At which strain along [100] under uniaxial stress does the transverse strain of Si3GeSnC3 (Pmm2) reach -0.7 %, within 0.1 %? We answer this with PBE calculations in VASP. Runs can be performed at -3, -1.5, +1.5 and +3 %, but not at any intermediate setting.

Starting at +1.5 %, we obtain -0.4 %. Given that a crystal that is stretched in one direction usually shrinks across it, we step from a result that is too high to +3 %. There we find -0.7 %. This lies within the tolerance, which completes the search.